The task is to find, among 10 crystals of space group R3m that contain nitrogen, a crystal with an elastic constant C11 of 274.6 GPa, give or take 7.0 GPa. Calculations with PBE+D3(BJ), carried out in VASP 6.6.1, are made for one candidate after another.

From earlier calculations, we know the mean nearest-neighbour distance of each candidate. The values are collected in the table below.

```
candidate  mean nearest-neighbour distance (Å)
NbSbN2Cl2                                2.316
Zn2NCl                                   2.053
MgSiN2                                   1.782
ZnSiN2                                   1.779
Hf2BrN2Cl                                2.343
ZrHfI2N2                                 2.449
Zr2BrN2Cl                                2.362
InBPN                                    1.812
CdSiN2                                   1.834
LiAsNF                                   1.890
```

For crystals of space group R3m that contain nitrogen, earlier results suggest that the mean nearest-neighbour distance and the elastic constant C11 tend to move in opposite directions: a larger mean nearest-neighbour distance mostly comes with a lower elastic constant C11. This guides the choice of candidates.

The search begins with NbSbN2Cl2, which yields 102.6 GPa.

The result falls short of the target. We therefore choose ZnSiN2, with its smaller mean nearest-neighbour distance of 1.779 Å, and the calculation gives 326.7 GPa.

If the last two results are joined by a straight line, the target falls at a mean nearest-neighbour distance of about 1.904 Å. The nearest candidate still available is LiAsNF, at 1.890 Å, with a result of 155.4 GPa.

From the last two points, a straight line reaches the target at a mean nearest-neighbour distance of about 1.813 Å. We therefore calculate InBPN, whose mean nearest-neighbour distance of 1.812 Å is closest, and obtain 244.6 GPa.

A straight line through the last two results puts the target at a mean nearest-neighbour distance of about 1.786 Å. Of the candidates left, MgSiN2 comes nearest, at 1.782 Å, and it gives 312.1 GPa.

The results gathered so far, read alongside the rule that steered the search, point to a mean nearest-neighbour distance somewhere between 1.782 Å and 1.812 Å for the crystal we are looking for. None of the remaining candidates lies in that range, so the search stops here. Of all the crystals computed, InBPN came nearest, at 244.6 GPa.